In this exercise we look for the strain along [0001] under uniaxial stress at which InP (wurtzite) has a density of 4.75 g/cm³, within 0.01 g/cm³. The calculations are done with PBEsol in GPAW. The setting cannot be varied freely here, because results can be obtained at 0, +1.5, +3 and +4.5 % and at no other values.

A first calculation at 0 % yields 4.79 g/cm³. So far the value is too high. Since stretching a crystal usually lowers its density, the next setting should lie on the side that corrects this, and we therefore try +3 %, which gives 4.71 g/cm³. A straight line through the last two runs reaches the target at about +1.5 %. The nearest available setting is +1.5 %, and it gives 4.75 g/cm³. This falls within the tolerance, and with it the search ends after three runs in all.

All of the runs described above appear in the following table, kept in their original order.

```
strain (%)  density (g/cm³)
0                      4.79
3                      4.71
1.5                    4.75
```